### Tuning the lattice parameter c of Zn2SeS (R3m) by pressure

Search over pressure for Zn2SeS (R3m). Target lattice parameter c: 18.81 Å within 0.02 Å. Each run is an r2SCAN calculation in VASP. Calculations can be done for 0, 1.5, 3 and 4.5 GPa and for no other settings.

The first run is at 0 GPa. It gives 19.15 Å.
Current value: too high. Since pressure usually shortens the lattice parameters, the search moves toward 3 GPa. The run at 3 GPa gives 18.92 Å.
Drawing a straight line through the two latest runs points to about 4.4 GPa. So the next run is at 4.5 GPa, which gives 18.82 Å.
This is within the tolerance. The search ends here.